The aim is to find the biaxial strain in the (001) plane at which the in-plane stress of ZrRu (CsCl type) reaches 4.365 GPa, within 0.900 GPa. This is determined with PBE calculations in SIESTA. Runs are available at -2.4, -1.2, +1.2 and +2.4 % and at no intermediate or further settings.

Starting at -1.2 %, the calculated value is -4.510 GPa.

The result so far is too low. Since more stretching needs more tensile stress, the next run used +1.2 %, which gave 4.601 GPa. The result is within the tolerance, which ends the search. In total, two runs were needed.